# Search among crystals of space group P3m1 that contain nitrogen for a target density

Question: which of 15 crystals of space group P3m1 that contain nitrogen has a density of 6.5 g/cm³, within 0.3 g/cm³? The density is calculated with PET-OMAD-S in UPET 0.3.1, one candidate at a time.

Known mean atomic mass for each candidate:

```
candidate   mean atomic mass (u)
AlSbPN                        48
TaVN                          82
Ti2NbW3N6                     69
AlGa2BN4                      29
Al2Ga3InN6                    38
AlGa5In2N8                    45
Zr2HfCN2                      67
Ga3As2N                       62
GaIn2N3                       57
Ga2In4Sb5N                   102
ScAl2Ga3N6                    33
Ti2Ta2CN                      81
ZrHf2CN2                      81
Zr2MoC2N                      53
GaInN2                        53
```

For crystals of space group P3m1 that contain nitrogen, mean atomic mass and density mostly rise together: a higher mean atomic mass, a higher density. This guides which candidate comes next.

ZrHf2CN2 is calculated first. It gives 11.4 g/cm³. The result is above the target. AlGa5In2N8 has a lower mean atomic mass (45 u) and is tried next. It gives 6.1 g/cm³. The last two results, joined by a straight line, point to a mean atomic mass of about 48 u. AlSbPN, at 48 u, is the closest left. It gives 4.2 g/cm³. For AlSbPN, the value moved the wrong way. The mean atomic mass is not the only factor. The search goes on. To raise the value, a candidate with a higher mean atomic mass is taken: Zr2HfCN2, at 67 u. The result is 9.3 g/cm³. Linear estimate: a mean atomic mass of about 57 u. Nearest remaining candidate: GaIn2N3, with 57 u. Result: 6.7 g/cm³. This crystal meets the target. Done.